**Setting the density of Zn2Cd5Se6S (R3m) by adjusting the biaxial strain in the (10-10) plane**

The task is to find the biaxial strain in the (10-10) plane at which Zn2Cd5Se6S (R3m) has a density of 5.219 g/cm³, to within 0.020 g/cm³. The density is calculated with Stillinger-Weber in LAMMPS. Calculations can only be carried out at the following settings: 0, +1.5, +3 and +4.5 %.

We start at 0 %. The result is 5.522 g/cm³.

It is known that stretching a crystal usually lowers its density. Since the value so far is too high, this points the search toward +1.5 %, and that setting gives 5.414 g/cm³.

The linear estimate from the last two runs is about +4.2 %. The closest setting we can use is +4.5 %, and there the result is 5.212 g/cm³.

No more runs are needed, since this result is within the tolerance of the target.